Searching crystals that contain sulfur for a target band gap

Task: among 14 crystals that contain sulfur, find one whose band gap is 1.82 eV, within 0.07 eV. Candidates are computed one after another. We use PBE in FLEUR. The structures used here come from a relaxation with LDA.

The mean atomic mass is known for all candidates. The table gives it.

\begin{tabular}{lrr}
\hline
candidate & structure & mean atomic mass (u) \\
\hline
HfPbSO2 & P4/mmm & 89.9 \\
Ge3TeSeS & P3m1 & 76.1 \\
Zn4Se3S & P-43m & 66.3 \\
NaGdS2 & R-3m & 61.1 \\
SnS & rock salt & 75.4 \\
SrNbSO2 & P4/mmm & 48.9 \\
Pd3PbS4 & Pmmm & 81.8 \\
Hg4SeS3 & P3m1 & 122.2 \\
NaAlSeS & R3m & 40.3 \\
Cd5SeS4 & I4/mmm & 76.9 \\
ZnS & wurtzite & 48.7 \\
ZrTiPb2S2O4 & I4mm & 68.2 \\
AlGaS3 & R3c & 38.6 \\
Na3LiS4 & P-3m1 & 25.5 \\
\hline
\end{tabular}

We limit the rule to crystals that contain sulfur. For these, earlier results show that a higher mean atomic mass mostly means a smaller band gap. The next candidate is chosen accordingly. We start with ZnS. The result is 2.42 eV. The value is too high. We choose Zn4Se3S, whose mean atomic mass is higher, at 66.3 u. It returns 1.64 eV. A straight line through the last two results puts the target at a mean atomic mass of about 62.2 u. Among those left, NaGdS2 comes nearest, at 61.1 u. It gives 1.86 eV. This matches the target of 1.82 eV. The crystal sought is found after three runs.